# Picking a crystal by its density from crystals that contain palladium

Here we have 10 crystals that contain palladium, and we look for one with a density of 6.897 g/cm³, within 0.200 g/cm³. The density is calculated for one candidate at a time with PBE in VASP.

Here is the mean atomic mass of each candidate, which is already known:

```
candidate,mean atomic mass (u)
Pd3RuSi2Ge2 (Pm),77.7
Ni2PdPt (P4mm),104.7
Mn5Pd3Pt2 (P2/m),98.4
YInPdO4 (I4mm),53.4
Fe7Pd (Cmmm),62.2
Zn2NiPd (Pmmm),74.0
Al3Pd2 (P-3m1),58.8
CoPdSi2 (P4mm),55.4
LaPd3Se4 (Pm-3n),96.8
MnFe2CoPd8 (Pmm2),89.7
```

Earlier results for crystals that contain palladium show that those with a higher mean atomic mass mostly have a higher density. We use this to guide our choice.

First we calculate Pd3RuSi2Ge2 and get a density of 8.418 g/cm³.

Since the result is too high, the next candidate should have a lower mean atomic mass. We take Fe7Pd (62.2 u) and get 8.489 g/cm³.

The result for Fe7Pd moved away from the target, against the rule of thumb. So the mean atomic mass does not decide everything here, and we carry on with the search. To bring the value down, we go to a crystal with a lower mean atomic mass: YInPdO4, at 53.4 u. This gives 6.889 g/cm³.

We have found our crystal, so the search is finished.